This entry searches 12 films with (0001) faces for one with a work function of 3.620 eV, within 0.060 eV. Each candidate is calculated in turn with PBE in SIESTA.

The mean nearest-neighbour distance of each candidate comes from earlier calculations and is collected in the following table.

| candidate | crystal structure | film | mean nearest-neighbour distance (Å) |
|---|---|---|---|
| In(0001) | R-3m | 14.2 Å | 3.35 |
| Sn3Br(0001) | – | 12 Å, H-capped, Br at the surface | 2.71 |
| AlAg(0001) | – | 10 Å, Al at the surface | 2.86 |
| Zr3Hf(0001) | P6_3/mmc | 10.2 Å | 3.05 |
| Ni3S2(0001) | R32 | 9.3 Å | 2.23 |
| ScCd3(0001) | – | 7 Å, Cd at the surface | 3.08 |
| In2Ag(0001) | – | 7 Å, In at the surface | 2.85 |
| Sb(0001) | – | 15 Å, Sb at the surface | 2.94 |
| Ti(0001) | hcp | 11.6 Å | 2.78 |
| TiNb(0001) | – | 9 Å, Nb at the surface | 2.91 |
| AlGa2Pt2(0001) | – | 10 Å, Al at the surface | 2.60 |
| Sc2Se2O(0001) | – | 7 Å, Se at the surface | 2.43 |

The choice here is guided by earlier results for films with (0001) faces, where a larger mean nearest-neighbour distance has mostly come with a smaller work function.

1. The search starts with Sc2Se2O(0001), which gives 4.814 eV.
2. That is too high, so the next candidate has a larger mean nearest-neighbour distance: Sb(0001), with 2.94 Å. It gives 3.962 eV.
3. The last two results, joined by a straight line, suggest a mean nearest-neighbour distance of about 3.14 Å. Next is therefore ScCd3(0001), at 3.08 Å, the nearest remaining candidate, giving 3.529 eV.
4. Drawing a straight line through the two latest results, the target should lie near a mean nearest-neighbour distance of 3.05 Å. The closest remaining candidate is Zr3Hf(0001) (3.05 Å), which yields 3.652 eV.

That is close enough to 3.620 eV, which makes this the crystal the search was after.